# Finding the biaxial strain in the (0001) plane that gives Fe2Si (P-3m1) a prescribed volume per atom

The volume per atom of Fe2Si (P-3m1) is to be brought to 10.54 Å³, with a tolerance of 0.01 Å³, by varying the biaxial strain in the (0001) plane. All values are obtained from PBEsol calculations in the unnamed plane-wave code. The settings at which a calculation may be performed are restricted to -0.5, 0, +0.5 and +1 %.

The search is begun at -0.5 %, where 10.32 Å³ is found. The next setting is fixed by the observation that stretching a crystal usually gives it more volume. As the present value is too low, the run is made at 0 %. It gives 10.39 Å³.

A straight line through the last two runs reaches the target at about +1.07 %. The nearest available setting is +1 %, which gives 10.54 Å³. Since this lies within the tolerance, no further run is needed.